**Debye temperature of CdTe (zinc blende) as a function of share of Cd replaced by Zn**

The aim is the share of Cd replaced by Zn at which CdTe (zinc blende) has a Debye temperature of 187.1 K, within 3.0 K. Runs with PBEsol in Quantum ESPRESSO 7.5 are used to find it. Runs are available only at 0, 25, 50, 75 and 100 %.

The run at 100 % comes first and gives 224.9 K.

With the extreme setting, the first result was too high. The search therefore continued on the one remaining side with 50 %, which gave 187.4 K. This is within the tolerance. The search ends after two runs.